Matching a set maximum zone-centre phonon frequency without LO shift within a group of crystals with the antifluorite structure

We look among 14 crystals with the antifluorite structure for a maximum zone-centre phonon frequency without LO shift of 286.5 cm⁻¹ within 7.0 cm⁻¹, calculating one candidate after another with MACE-MPA-0 in MACE. Each candidate's mean nearest-neighbour distance, taken from earlier calculations, is listed below.

| candidate | mean nearest-neighbour distance (Å) |
|---|---|
| Mg2Sn | 2.9334 |
| Ti2Ni | 2.5096 |
| Mg2C | 2.3629 |
| Be2Ge | 2.3128 |
| Ga2Pt | 2.6015 |
| Mg2Ge | 2.7656 |
| Mg2Pb | 2.9939 |
| Al2Rh | 2.5413 |
| Mg2Si | 2.7466 |
| Ga2Au | 2.6869 |
| Al2Co | 2.4349 |
| Ti2Co | 2.4911 |
| Al2Pt | 2.5689 |
| Ag2O | 2.4940 |

Earlier results for crystals with the antifluorite structure show that those with a larger mean nearest-neighbour distance mostly have a lower maximum zone-centre phonon frequency without LO shift. This guides the choice. For Ga2Au, tried first, the maximum zone-centre phonon frequency without LO shift comes out at 132.1 cm⁻¹. Too low. Next is Be2Ge, whose mean nearest-neighbour distance is smaller (2.3128 Å). Result: 404.7 cm⁻¹. By a straight line through the last two results, the target lies at a mean nearest-neighbour distance of about 2.4750 Å, so Ti2Co (2.4911 Å) is next: 243.4 cm⁻¹. Linear estimate from the last two results: mean nearest-neighbour distance about 2.4435 Å. Closest remaining: Al2Co at 2.4349 Å, result 280.4 cm⁻¹. Al2Co meets the target with 280.4 cm⁻¹, after four runs.